The question is which pressure gives Si5SnC4 (R3m) a volume per atom of 13.031 Å³, to within 0.020 Å³, and it is answered by GFN1-xTB calculations in tblite. Calculations are available only at 0, 1.5, 3 and 4.5 GPa, so the answer has to be chosen from among these settings.

The search opens with a run at 0 GPa, which gives 13.075 Å³.

The result up to now is too high. It is known that pressure lowers the volume per atom, so the setting should be changed in that sense, and we therefore try 3 GPa, obtaining 12.855 Å³.

The target now lies between the results at 0 GPa and 3 GPa, so the next run is at 1.5 GPa, between the two. It gives 12.962 Å³.

Although 13.031 Å³ falls between the results for the neighbouring settings 0 GPa and 1.5 GPa, neither of them comes within the tolerance, so the search ends without a match. Of the two, 0 GPa comes closest with 13.075 Å³, and interpolating linearly between them puts the target near 0.6 GPa.